### Tuning the mean nearest-neighbour distance of Bi7Sb (R3m) by strain along [0001] under uniaxial stress

Which strain along [0001] under uniaxial stress gives Bi7Sb (R3m) a mean nearest-neighbour distance of 3.0585 Å, within 0.0005 Å? This is determined with PBE in VASP. The settings open to calculation are -2, -1, 0, +1 and +2 %, and no others.

The search starts at 0 %, with a result of 3.0634 Å. The result lies above the target, and a single run gives no direction. The run at +1 % gives 3.0610 Å. By a straight line through the last two runs, the target lies near +2.0 %. At +2 %, the nearest available setting, the result is 3.0588 Å. That is close enough to the target, so the search stops here.